### VGa (Cmcm): the biaxial strain in the (001) plane that gives the wanted maximum zone-centre phonon frequency without LO shift

The biaxial strain in the (001) plane at which the maximum zone-centre phonon frequency without LO shift of VGa (Cmcm) reaches 328.39 cm⁻¹, within 1.00 cm⁻¹, is sought by calculations with HSE06 in the unnamed code. No settings other than -1.5, -0.75, 0, +0.75 and +1.5 % were considered in the runs.

Starting at +1.5 %, a value of 318.17 cm⁻¹ is obtained.

The first run was made at the extreme setting and gave a value that is too low, so only settings on one side remain. The next run, at 0 %, gives 328.68 cm⁻¹. The target of 328.39 cm⁻¹ is met within the tolerance, and the search is stopped.